Which of 10 crystals that contain tin has a band gap of 2.48 eV, within 0.10 eV? The band gap is calculated with PBEsol in VASP for one candidate at a time.

For each candidate, earlier calculations give the volume per atom shown in the table.

| candidate | structure | volume per atom (Å³) |
|---|---|---|
| HgSn2C3N6 | C2/m | 16.20 |
| Si2GeSnO8 | Imm2 | 9.34 |
| SrSn2PbO6 | P-6m2 | 15.01 |
| Si8Sn3C | Cm | 21.02 |
| AuPdSn8 | P2/c | 24.20 |
| SnTeO4 | Cmmm | 13.34 |
| GeSn | P-3m1 | 28.64 |
| SiGe6Sn | P3m1 | 23.80 |
| ZrSnO4 | Pmn2_1 | 12.49 |
| Cd4SiSnO8 | C2/m | 12.97 |

The choice is guided by earlier results for crystals that contain tin: in these, a larger volume per atom mostly comes with a smaller band gap.

Calculated first, Si8Sn3C gives 0.22 eV. With the result below the target, Si2GeSnO8 is chosen for its smaller volume per atom of 9.34 Å³. It gives 2.57 eV. Since this is within the tolerance of the target value, this crystal is the one that was looked for, found after two runs.